### Searching crystals of space group R-3m for a given minimum direct gap

The aim is to find, among 9 crystals of space group R-3m, a crystal whose minimum direct gap is 0.96 eV to within 0.20 eV. Candidates were calculated one after another using AM05 in VASP 6.6.1. The formation energy of each candidate is known from earlier calculations and is listed in the table below.

| candidate | formation energy (eV/atom) |
|---|---|
| Pb7Se3S4 | -0.5201 |
| SiGe | 0.0213 |
| ZrSn3S8 | -0.5969 |
| CaCN2 | -0.8996 |
| CaGeN2 | -0.1262 |
| MgCN2 | -0.6238 |
| CaSnN2 | 0.1189 |
| CdPbS2 | -0.4641 |
| MgPbS2 | -0.8773 |

For crystals of space group R-3m, earlier results indicate that the minimum direct gap is mostly smaller where the formation energy is higher. The choice of candidates follows this tendency.

For MgCN2, the first candidate, the calculated minimum direct gap is 4.65 eV. The next candidate is CaSnN2, selected for its higher formation energy of 0.1189 eV/atom, since the previous value was too high. Its result is 0.97 eV. This crystal meets the target within the tolerance and is the one sought.